### Finding a target electron affinity for RbBr (CsCl type) by varying the thickness of a film with (110) faces

Our question is simple to state: what thickness of a film with (110) faces brings the electron affinity of RbBr (CsCl type) to 1.184 eV, to within 0.006 eV? Calculations with RPBE in ABINIT 10.8.3 will tell us. The geometry of each crystal comes from an earlier relaxation with LDA, a separate method. Runs are available at 5.6, 11.2, 16.8 and 22.4 Å and at no other settings.

Our starting point is 11.2 Å, which gives 1.247 eV.

The value is above the target, but a single run does not show the direction. A second run at 22.4 Å gives 1.184 eV. That is within the tolerance, and no further runs are needed.